Finding the biaxial strain in the (001) plane at which TaNb2 (Fmmm) reaches a target volume per atom

To find the biaxial strain in the (001) plane that brings the volume per atom of TaNb2 (Fmmm) to 18.163 Å³ (tolerance 0.010 Å³), we ran a series of PET-MAD-S 1.6 calculations in UPET. Only the settings -2.4, -1.6, -0.8 and 0 % are accessible in the present set of runs.

At 0 %, the initial calculation yields 18.237 Å³. At this stage the result was too high. It is known that stretching a crystal usually gives it more volume, so -0.8 % was chosen next, giving 18.167 Å³. Since this result is within the tolerance, no further runs were needed. In total, the search took two runs.